Using PBE+D3(BJ) in the unnamed plane-wave code, we calculated the shear modulus for one candidate at a time in order to find which of 12 crystals that contain rhenium reaches 30.16 GPa within 0.60 GPa.

Values of formation energy for each candidate, taken from earlier calculations, are listed below.

```
candidate         formation energy (eV/atom)
ReSeS (P6_3mc)                        -0.264
NbReS4 (P-6m2)                        -0.813
ReMoS4 (Pm)                           -0.722
ReSeS (P3m1)                          -0.258
ReSeS (R3m)                           -0.265
Re2TeSe3 (P-3m1)                      -0.014
Re2SeS3 (P3m1)                        -0.332
Re2TeSe2S (P3m1)                      -0.100
ReWTeS3 (P3m1)                        -0.529
ReW2MoS8 (Pmm2)                       -0.838
ReMoS4 (Pmmn)                         -0.724
ReTeS (R3m)                           -0.097
```

Earlier data for crystals that contain rhenium suggest that the formation energy and the shear modulus vary in opposite directions: where the formation energy is higher, the shear modulus is mostly lower. The choice of candidates followed this pattern.

The first candidate, ReTeS, gave a shear modulus of 23.55 GPa. The result lies below the target. The next candidate, Re2SeS3, has a lower formation energy (-0.332 eV/atom) and gave 30.55 GPa. As the value lies within the tolerance, this is the crystal sought, found after two runs.